Using PBEsol in VASP, we looked for the biaxial strain in the (001) plane at which the basal-plane lattice thermal conductivity at 300 K of Sc2InN3 (I4/mmm) comes to 15.34 W/(m K), allowing a deviation of 0.40 W/(m K). The available runs are restricted to -0.75, 0, +0.75 and +1.5 %, and intermediate settings were not computed.

We started at +0.75 %, which gives 16.13 W/(m K). As the result is too high and the direction is not yet known, a second run at 0 % followed, giving 18.32 W/(m K). That step went the wrong way, so we moved to +1.5 %, on the other side, which gives 14.00 W/(m K). The neighbouring settings +0.75 % and +1.5 % bracket the target of 15.34 W/(m K), but both results fall outside the tolerance, and the search stops without a match. The nearest result is 16.13 W/(m K) at +0.75 %. Joining the two results by a straight line gives about +1.03 % for the target.